At which share of Ta replaced by Zr does the lattice parameter a of TaC (rock salt) reach 4.5881 Å, within 0.0100 Å? I answer this with MACE-MPA-0 calculations in MACE. I can only run the calculations at 0, 25, 50, 75 and 100 %, so the answer must be picked from these settings.

I start at 25 % and get 4.5246 Å. The result falls short of the target, and a single run gives no direction. I therefore try 75 %, which yields 4.6532 Å.

By a straight line through the two most recent points, the target lies at about 50 %. At 50 %, the closest setting I can use, I get 4.5853 Å. That is close enough to 4.5881 Å, and the search ends.